For Ni2Pt2Si3Ge (Pm), the strain along [001] under uniaxial stress is sought at which the density equals 9.62 g/cm³ to within 0.01 g/cm³. The calculations employ PBE and were run in CP2K 2026.2. Calculations can be carried out only at the following settings: 0, +1.2, +2.4 and +3.6 %.

The initial run was made at 0 % and produced 9.71 g/cm³.

Because stretching a crystal usually lowers its density, a value that is too high indicates which side of the range to pursue. The run at +1.2 % was chosen on that basis and yields 9.67 g/cm³.

A straight line through the last two runs reaches the target at about +2.7 %. The nearest available setting is +2.4 %, which gave 9.62 g/cm³.

The search is therefore complete, having required three runs in total.

For reference, all runs reported so far are summarised in the table below, in order of execution.

```
strain (%)  density (g/cm³)
0                      9.71
1.2                    9.67
2.4                    9.62
```